**Finding the right share of Pb replaced by Sn for a target lattice parameter a in PbSe (rock salt)**

Using AM05 in VASP, I looked for the share of Pb replaced by Sn at which the lattice parameter a of PbSe (rock salt) equals 6.05 Å to within 0.01 Å. The settings available to me were limited to 0, 25, 50, 75 and 100 %.

I began with 100 %, which gives 5.95 Å. Because I had started at an extreme setting and fallen short, there was only one direction left to go. I moved to 75 % and obtained 6.00 Å. A straight line through the last two runs reaches the target at about 50 %. The nearest setting available is 50 %, and it gives 6.05 Å. This falls within the tolerance, and I stopped there.